A screen of crystals that contain tantalum for a chosen volume per atom

We sought, among 14 crystals that contain tantalum, one with a volume per atom of 15.07 Å³, within 0.50 Å³. The volume per atom was calculated for one candidate at a time, using optB86b-vdW in VASP 6.6.1. The table below lists the known mean atomic mass of each candidate.

```
candidate    structure  mean atomic mass (u)
TaN          NiAs type                  97.5
Ta2Cu3Ag          P3m1                 110.1
TaB2            P6/mmm                  67.5
Ti2TaC3          P-3m1                  52.1
TaAg3       Cu3Au type                 126.1
TaWMoAs3          P3m1                 114.3
TaAg4             I4/m                 122.5
HfTiTa2Si8          P2                  67.7
TaNbTe8           P422                 129.5
TaNb3N4          P-6m2                  64.5
TaAlCN            P3m1                  58.5
Ti3TaSi8          C222                  45.8
TaWTeSe3          P3m1                 121.6
TaNbC2          P4/mmm                  74.5
```

Among crystals that contain tantalum, a higher mean atomic mass has mostly gone with a larger volume per atom in earlier results. The search was guided by this relation.

With TaNb3N4 as the first candidate, the volume per atom is 10.97 Å³. Next, TaN was chosen for its higher mean atomic mass of 97.5 u, since the previous value was too low. It yields 10.65 Å³. The result for TaN moved away from the target, contrary to the rule of thumb, so the mean atomic mass is evidently not the only factor. The search continues. Next, TaAg4 was chosen for its higher mean atomic mass of 122.5 u, since the previous value was too low. It yields 17.02 Å³. Following the linear estimate of about 114.8 u for the mean atomic mass, the next candidate was TaWMoAs3 (114.3 u), which yields 16.62 Å³. With the value above the target, we turned to Ta2Cu3Ag, whose mean atomic mass is lower at 110.1 u, giving 15.08 Å³. This crystal is therefore the one sought, and the search ended after five runs.